**Which of the crystals of space group P2_1/c has the wanted band gap?**

We want to find, among 13 crystals of space group P2_1/c, a crystal with a band gap of 1.20 eV, allowing 0.10 eV either way. The band gap is calculated one candidate after another with rev-vdW-DF2 in Quantum ESPRESSO. For each candidate, the volume per atom has been calculated before, and we gather these values in the table below.

| candidate | volume per atom (Å³) |
|---|---|
| SnBr4 | 36.43 |
| SiS2 | 22.71 |
| P2S3 | 21.96 |
| ZnC2S4 | 18.44 |
| BiBr3 | 35.96 |
| AuCl3 | 26.34 |
| As2S3 | 22.97 |
| GeBr4 | 34.28 |
| InI3 | 43.48 |
| InCl3 | 28.66 |
| Ge2SeS | 22.23 |
| PdPtSe4 | 22.40 |
| PdSeS | 20.34 |

Earlier results for crystals of space group P2_1/c show that those with a larger volume per atom mostly have a larger band gap, and we use this to guide the choice among the candidates. The first candidate is P2S3, and its band gap comes out as 2.00 eV. The value lies above the target, so the next candidate should have a smaller volume per atom. We take ZnC2S4, with 18.44 Å³, and obtain 0.00 eV. The straight line through the two latest results meets the target at a volume per atom of about 20.55 Å³. Among the remaining crystals PdSeS, with 20.34 Å³, is closest, and its result is 0.00 eV. We now check whether any candidate remains worth computing. The results collected so far, interpreted through the rule that guided the search, indicate that the wanted crystal has a volume per atom between 20.34 Å³ and 21.96 Å³. Among the untried candidates there is none with a volume per atom in that range, so the search for 1.20 eV ends here after three runs. The closest value we reached was 2.00 eV, belonging to P2S3.